The aim here is to find the strain along [1-100] under uniaxial stress at which Ti4AlAsC2 (P-6m2) has a volume per atom of 13.682 Å³, give or take 0.008 Å³, using calculations with MACE-MPA-0 in MACE. The choice is limited, as the calculations can be carried out only at 0, +1, +2 and +3 %.

A first calculation at 0 % comes out at 13.524 Å³. At this point the value is too low. It is well established that stretching a crystal usually gives it more volume, so +1 % is the sensible next step. It gives 13.575 Å³. On a straight line through the last two points, the target falls at about +3.1 %. The closest setting we can use is +3 %, and it yields 13.686 Å³. The result is within the tolerance, so the search finishes after three runs.